Worked exercise: from a list of 9 crystals of four elements, identify one with a formation energy of -0.6155 eV/atom, give or take 0.1000 eV/atom. The calculations use r2SCAN in VASP and are done one by one. We begin with the mean nearest-neighbour distance of each candidate, known from previous calculations and set out below.

| candidate | mean nearest-neighbour distance (Å) |
|---|---|
| MgCd7Se2S6 (P3m1) | 2.544 |
| Ti3WSi2Ge2 (Pmm2) | 2.635 |
| ZrHf2NbO8 (C222) | 2.043 |
| LaInAu2O4 (C2/m) | 2.081 |
| TiNb3Al2Rh6 (P-3m1) | 2.563 |
| Mg3Zn3Te5Se (P3m1) | 2.657 |
| HfTi2NbO8 (Imm2) | 1.987 |
| TaNbWC3 (P3m1) | 2.206 |
| Al4AsP2N (R3m) | 2.205 |

Among crystals of four elements, a larger mean nearest-neighbour distance has mostly gone with a higher formation energy in earlier results, and this guides which candidate to try.

We begin with LaInAu2O4, and its formation energy is found to be -1.7510 eV/atom. Since the value is too low, we choose TaNbWC3, with a larger mean nearest-neighbour distance of 2.206 Å, and obtain -0.3980 eV/atom. The straight line through the last pair of results reaches the target at a mean nearest-neighbour distance of about 2.186 Å. We therefore take Al4AsP2N, whose mean nearest-neighbour distance is 2.205 Å, and find -0.6535 eV/atom. This is the crystal we were looking for, so the search ends here.